The minimum direct gap is to be 0.343 eV, within 0.050 eV, for one of 10 crystals of space group P3m1 that contain arsenic. Candidates are calculated singly with PBE+D3(BJ), using GPAW 26.7.0. Before these calculations, the structures were relaxed with PBE. For every candidate the mean atomic mass is known in advance:

```
candidate,mean atomic mass (u)
Al2InAsP2,50.94
AlGa2AsP2,50.55
Al3As2P,43.63
Al2GaAsP2,43.43
Ga2AsP,61.34
GaIn2AsP2,72.71
AlB2AsP2,30.91
AlGa2As3,65.20
Al3SbAsP,51.43
Al3Sb2As,66.56
```

In earlier results for crystals of space group P3m1 that contain arsenic, the mean atomic mass and minimum direct gap mostly move in opposite directions, a higher mean atomic mass going with a smaller minimum direct gap. This shapes the choice.

We begin with Al2InAsP2, which gives 0.938 eV. Since the value exceeds the target, we choose a higher mean atomic mass: AlGa2As3 (65.20 u), which gives 0.570 eV. The result is too high, so a crystal with a higher mean atomic mass comes next: GaIn2AsP2, with a mean atomic mass of 72.71 u. It gives 0.246 eV. The linear estimate for the mean atomic mass is about 70.46 u. The nearest candidate left is Al3Sb2As (66.56 u), giving 0.354 eV. The result agrees with the target of 0.343 eV within the tolerance, so this is the crystal sought.